Finding a crystal with a chosen shear modulus among crystals that contain zirconium

We search 12 crystals that contain zirconium for a shear modulus of 81 GPa. The tolerance is 5 GPa. Candidates are calculated one at a time with PET-MAD-S 1.6 in UPET.

The following table lists the formation energy of the candidates. All values come from earlier calculations.

```
candidate    structure  formation energy (eV/atom)
Zr7C3N4           R-3m                       -1.63
ZrWS4               Pc                       -1.01
Zr2CuAuSi4       P-4m2                       -0.50
Zr4AlSiN2        P-6m2                       -1.24
Zr3TiPt4Si4         Pm                       -1.19
Zr3HfC2N2         Cmmm                       -1.57
Zr2Hf3N5          R-3m                       -1.94
Zr2SnN4           Imma                       -1.14
Zr2NbMo2C5      I4/mmm                       -0.49
ZrTiPt2Si4          Pm                       -0.66
Zr4Ge3Sn          P3m1                       -0.09
Zr6Hf2C3N5          C2                       -1.70
```

For crystals that contain zirconium, formation energy and shear modulus tend to move in opposite directions. A higher formation energy mostly means a lower shear modulus. This trend steers the search.

The search begins with Zr4Ge3Sn, which gives 15 GPa. Below the target, so we move to a lower formation energy. ZrWS4 (-1.01 eV/atom) yields 38 GPa. The last result is too low. So the next candidate has a lower formation energy: Zr3HfC2N2, at -1.57 eV/atom. It gives 158 GPa. The linear estimate from the last two results is a formation energy of about -1.21 eV/atom. Among the remaining candidates, Zr3TiPt4Si4 is nearest, with -1.19 eV/atom. The result is 84 GPa. This is the crystal we wanted. No further candidates are needed.